**The mean nearest-neighbour distance we want: a search through crystals of space group P3m1**

Which of 15 crystals of space group P3m1 has a mean nearest-neighbour distance of 2.396 Å, to within 0.020 Å? I answer it with PBEsol in Quantum ESPRESSO, one candidate after another. For each candidate, the mean atomic mass is already known. The table gives it.

```
candidate     mean atomic mass (u)
Al2GaSbAs2N2                    53
AlCuIr                          94
CoCuAg                          77
Cd3TeSeS                        96
AlIn5PN5                        59
In2NiAgPd                      101
Mg2Cu2SeS3                      44
Cd8Te4SeS3                      99
Co2Ni6Si3Ge                     52
Zn2TeS                          73
Si2Ge2PbC                       70
MgCdSe2                         74
Al2NiCuPt                       74
Fe3CoAu2                       103
Zr3HfMn8                        74
```

Among crystals of space group P3m1, a higher mean atomic mass mostly goes with a larger mean nearest-neighbour distance, according to earlier results. That guides which candidate I try.

1. Zr3HfMn8 goes first, at 2.549 Å.
2. The value is too high. Next is AlIn5PN5, with a lower mean atomic mass of 59 u, and it gives 2.120 Å.
3. From the last two results, a straight line gives about 69 u for the mean atomic mass. I take Si2Ge2PbC (70 u), the nearest candidate left, and get 2.274 Å.
4. Since the result lies below the target, I pick Zn2TeS, whose mean atomic mass is higher at 73 u. It gives 2.399 Å.

This meets the target 2.396 Å within the tolerance, and the search ends with this crystal.